The search is for one of 15 crystals of space group P4/nmm with a density of 8.674 g/cm³, give or take 0.300 g/cm³. Each candidate is calculated in turn with PBE in Quantum ESPRESSO. The table below gives the mean atomic mass, which is known for all candidates:

```
candidate  mean atomic mass (u)
YInN2                     57.94
LiBeP                     15.64
LaCuSO                    62.63
NbAlN                     44.63
LuN                       94.49
LaZn2InAs                 91.88
LaYH2O2                   43.64
ZrVSi                     56.75
FeNi                      57.27
RuWN                      99.64
CaBe2Ge2                  40.67
YAuAs2                   108.93
LaZnPO                    62.82
NbAsO5                    35.40
NaBe2Ge2                  37.25
```

Among crystals of space group P4/nmm, a higher mean atomic mass has mostly gone together with a higher density in earlier results. That helps decide which candidate to try.

The first candidate is LaCuSO, with a density of 6.090 g/cm³. That is too low, so the next pick has a higher mean atomic mass: LaZn2InAs, at 91.88 u. It gives 6.809 g/cm³. That falls short of the target, which points to a higher mean atomic mass. The choice is YAuAs2, with a mean atomic mass of 108.93 u, and it comes out at 8.782 g/cm³. That matches the target of 8.674 g/cm³, so this crystal is the one the search was after.